### Search for a target electron affinity among films with (100) faces

Calculations with PBE0@PBE in GPAW determine the electron affinity of 11 films with (100) faces, one at a time, until one comes to 4.14 eV, within 0.10 eV. Structures used here come from an earlier relaxation with PBE. Earlier calculations give the band gap for every candidate, as listed below.

```
candidate,crystal structure,film,band gap (eV)
Na3PSe4(100),P-42_1c,11.1 Å,3.170
CdSn2O3(100),C2/m,9.1 Å,3.041
AlGa3InP5(100),–,"9 Å, In at the surface",2.578
BeO(100),P4_2/mnm,4.6 Å,7.680
Al2Ga3As5(100),Imm2,6.1 Å,1.552
AlIn2As3(100),I-4m2,6.4 Å,1.635
YClO(100),P4/nmm,9.8 Å,6.467
ZrHfO4(100),P2_1,15.3 Å,6.094
Al3Ga2As2P3(100),Imm2,7.9 Å,2.631
Cs3Na6B3S2O7(100),–,"9 Å, S at the surface",3.617
Ga2O3(100),C2/m,12.1 Å,4.407
```

Earlier results for films with (100) faces show that those with a larger band gap mostly have a smaller electron affinity. This trend guided the choice of candidates. A first calculation for BeO(100) yields 0.88 eV. With the value too low, the next candidate is Al3Ga2As2P3(100), with a smaller band gap (2.631 eV). It yields 3.60 eV. By a straight line through the two latest results, the target lies near a band gap of 1.629 eV. The nearest remaining candidate is AlIn2As3(100), with 1.635 eV, which gives 4.09 eV. The search ends with this crystal, which meets the target of 4.14 eV after three runs.